Our task concerns SiC (wurtzite). We look for the pressure at which its volume per atom is 10.477 Å³, within 0.030 Å³. The calculations use SevenNet-0 and run in SevenNet. Keep in mind that only a few settings are available. They are 0, 5, 10 and 15 GPa.

The first run is at 5 GPa. It gives 10.259 Å³.
The current value is too low. Here the physics helps, since pressure lowers the volume per atom. The next setting is therefore 0 GPa. It gives 10.497 Å³.
The target is reached at 0 GPa. The calculated value there is 10.497 Å³. We used two runs in total.